UPET calculations with PET-OMat-S guide the search. The target is a density of 8.44 g/cm³ for Fe3Ni2 (P4/mmm), within 0.02 g/cm³. We vary the biaxial strain in the (001) plane. We can run the calculation only at -2, -1, 0, +1 and +2 %.

We begin with 0 %. This gives 8.36 g/cm³. Our current result is too low. Because stretching a crystal usually lowers its density, we choose -2 % next. That run gives 8.56 g/cm³. The last two runs give a linear estimate of about -0.8 %. We choose -1 %, the closest setting, and find 8.45 g/cm³. We are within the tolerance now, and the search stops after three runs.